**Finding the strain along [001] under uniaxial stress that gives Si (I-43m) a chosen volume per atom**

For Si (I-43m), I searched for the strain along [001] under uniaxial stress that gives a volume per atom of 22.84 Å³ within 0.01 Å³, using calculations with Stillinger-Weber in LAMMPS. My calculations are limited to the settings 0, +1.2, +2.4 and +3.6 %.

For a starting point I chose 0 %. This gave 22.55 Å³.

The value so far was too low. Since stretching a crystal usually gives it more volume, I moved to +1.2 %, which gave 22.65 Å³.

From a linear estimate based on the last two runs, the target should be at about +3.5 %. I ran the closest available setting, +3.6 %, and got 22.84 Å³.

That is close enough to the target of 22.84 Å³, and the search ended after three runs.